# Screening crystals with the cubic perovskite structure that contain oxygen for a target elastic constant C12

There are 12 crystals with the cubic perovskite structure that contain oxygen. We need one with an elastic constant C12 of 149.58 GPa within 3.00 GPa. Each candidate is run separately with SevenNet-l3i5 in SevenNet.

Mean nearest-neighbour distance for each candidate, known from earlier calculations:

```
candidate	mean nearest-neighbour distance (Å)
MgTiO3	2.080
ZrGeO3	2.243
AlCoO3	1.962
BaGeO3	2.159
BaRuO3	2.200
BaTaO3	2.236
PbBiO3	2.366
LaNbO3	2.216
PbTiO3	2.150
AlInO3	2.012
TiGeO3	2.101
ScAlO3	1.975
```

Earlier results on crystals with the cubic perovskite structure that contain oxygen are used here. In that group, the elastic constant C12 is mostly lower where the mean nearest-neighbour distance is larger.

We start with TiGeO3. Result: 123.01 GPa. The result is below target. We move to a smaller mean nearest-neighbour distance and pick AlInO3 (2.012 Å). Result: 140.90 GPa. A straight line through the last two results puts the target at a mean nearest-neighbour distance of about 1.969 Å. Of those left, ScAlO3 comes nearest (1.975 Å). It gives 151.29 GPa. This is the crystal that was looked for. The search ends after three runs.